### Picking out a crystal with the right longitudinal speed of sound from crystals of three elements

Which of these 12 crystals of three elements has a longitudinal speed of sound of 6.21 km/s, to within 0.30 km/s? To find out, we calculate the longitudinal speed of sound for one candidate at a time, using PBE in VASP 6.6.1.

The table below lists the volume per atom of each candidate, known from earlier calculations.

<table>
<tr><th>candidate</th><th>structure</th><th>volume per atom (Å³)</th></tr>
<tr><td>GaAlAs2</td><td>P-4m2</td><td>23.666</td></tr>
<tr><td>Al4SbP3</td><td>Amm2</td><td>22.979</td></tr>
<tr><td>LuTaO4</td><td>Cmmm</td><td>12.952</td></tr>
<tr><td>TaNi2Ru</td><td>P4/mmm</td><td>13.217</td></tr>
<tr><td>KHgCl3</td><td>cubic perovskite</td><td>30.435</td></tr>
<tr><td>Cs2IBr</td><td>P4/mmm</td><td>46.606</td></tr>
<tr><td>Na4Br3F</td><td>Pm-3m</td><td>24.723</td></tr>
<tr><td>Hf3SiO8</td><td>P-43m</td><td>10.539</td></tr>
<tr><td>NaLi3Br4</td><td>Pm-3m</td><td>22.777</td></tr>
<tr><td>CsTlBr3</td><td>cubic perovskite</td><td>40.548</td></tr>
<tr><td>NbVC2</td><td>P4/mmm</td><td>10.266</td></tr>
<tr><td>MgTiB4</td><td>Immm</td><td>9.023</td></tr>
</table>

Earlier calculations on crystals of three elements show a trend that guides our choice: crystals of this kind with a larger volume per atom mostly have a lower longitudinal speed of sound. We begin the search with NbVC2. The result is 9.15 km/s. The result is above the target. Moving to a larger volume per atom leads to GaAlAs2, whose volume per atom is 23.666 Å³. The calculation gives 5.22 km/s. If we draw a straight line through the last two results, it reaches the target at a volume per atom of roughly 20.290 Å³. The closest remaining candidate is NaLi3Br4 (22.777 Å³), which gives 3.61 km/s. Against our expectation, NaLi3Br4 lands further from the target. This reminds us that the volume per atom is not the whole story. We carry on with the search. Since the value is too low, a crystal with a smaller volume per atom is chosen next. This is LuTaO4, with 12.952 Å³, and it gives 5.82 km/s. The last two results define a straight line, and that line meets the target at a volume per atom of about 11.218 Å³. Of the remaining candidates, Hf3SiO8, with 10.539 Å³, is the best match. It gives 6.26 km/s. This matches the target of 6.21 km/s, so this crystal is the one we were looking for. The search took five runs.